## Band gap of ZrO2 (I4_1/amd) and the thickness of a film with (001) faces required for a given value

Calculations with HSE06@PBE in GPAW are carried out at several values of the thickness of a film with (001) faces until the band gap of ZrO2 (I4_1/amd) lies within 0.006 eV of 5.046 eV. Structural relaxation had been carried out earlier with PBE. Calculations are available at the following settings only: 8.1, 10.8, 13.5 and 16.2 Å.

The initial run is made at 8.1 Å and gives 5.212 eV.

At the extreme setting used first, the value was too high. This leaves only the settings on one side to be tried. The run at 10.8 Å gives 5.109 eV.

Further along in the same direction, at 13.5 Å, the result is 5.057 eV.

The last step went the right way but not far enough, so the next run is at 16.2 Å, further on. It gives 5.043 eV.

This falls within the tolerance of the target, so the search ends.